**Screening crystals that contain germanium by formation energy**

Which of 11 crystals that contain germanium has a formation energy of -2.59 eV/atom, within 0.10 eV/atom? We calculate the formation energy with r2SCAN+D3(BJ) in the unnamed plane-wave code, one candidate at a time.

The table below lists the mean atomic mass of each candidate, which is already known.

```
candidate     structure  mean atomic mass (u)
Zn2SiGeP4           I-4                    44
Ca2SiGeN4           I-4                    30
BeCu2GeTe3Se         P1                    84
SiGeSn2O8           P-1                    39
TiGeTe6            C2/m                   111
ZnCu2GeTe4          I-4                    97
La2MgGeO6           R-3                    47
SiGe2SnO8           P-1                    35
Zn2SiGeSe6           R3                    71
Si3GeO8            C2/m                    24
Si3GeO8            P3m1                    24
```

In earlier results for crystals that contain germanium, the mean atomic mass and the formation energy mostly rise together, so a higher mean atomic mass points to a higher formation energy. This guides the choice.

For BeCu2GeTe3Se, the first candidate, the calculated formation energy is -0.23 eV/atom. That is too high. Moving to a lower mean atomic mass, we take Si3GeO8 (C2/m), whose mean atomic mass is 24 u. Its result is -2.66 eV/atom. This crystal is the one we were looking for, so the search ends after two runs.